## Matching a target maximum gap near the Fermi level within germanium-doped crystals

This search goes through 10 germanium-doped crystals to find one with a maximum gap near the Fermi level of 1.29 eV, within 0.09 eV. The maximum gap near the Fermi level is calculated for one candidate at a time, using PBE in VASP 6.6.1. For each candidate, the distance to the site's neighbours is already known from earlier calculations:

```
candidate  crystal structure                                                                defect  mean distance to neighbours (Å)
La2AlGaO6                R-3                                            Ge-doped, cell of 40 atoms                            2.075
LiPF6                    R-3    Ge-doped, +3% biaxial strain in the (0001) plane, cell of 32 atoms                            1.820
LiBeAs                P4/nmm                                            Ge-doped, cell of 24 atoms                            2.347
ScNiSb          half-Heusler                                            Ge-doped, cell of 24 atoms                            2.605
Al4Sb2AsP                R3m                                            Ge-doped, cell of 32 atoms                            2.486
Al7As6P                 Imm2                                            Ge-doped, cell of 28 atoms                            2.528
LuBO3                   R-3c                                            Ge-doped, cell of 30 atoms                            1.805
ScAlMgO4                 R3m  Ge-doped, +0.5% biaxial strain in the (0001) plane, cell of 28 atoms                            1.992
Al2Ga3P5                 R3m                                            Ge-doped, cell of 30 atoms                            2.445
Al2SbAs                P-4m2                                            Ge-doped, cell of 32 atoms                            2.501
```

Earlier results for germanium-doped crystals show that those with a larger distance to the site's neighbours mostly have a smaller maximum gap near the Fermi level. We use that to pick the next candidate.

1. The first candidate, Ge-doped Al2SbAs, gives 0.66 eV.
2. That is too low, so we pick a crystal with a smaller distance to the site's neighbours next: Ge-doped Al2Ga3P5, whose distance to the site's neighbours is 2.445 Å. It gives 1.23 eV.

This is close enough to the target of 1.29 eV, so the search ends with this crystal after two runs.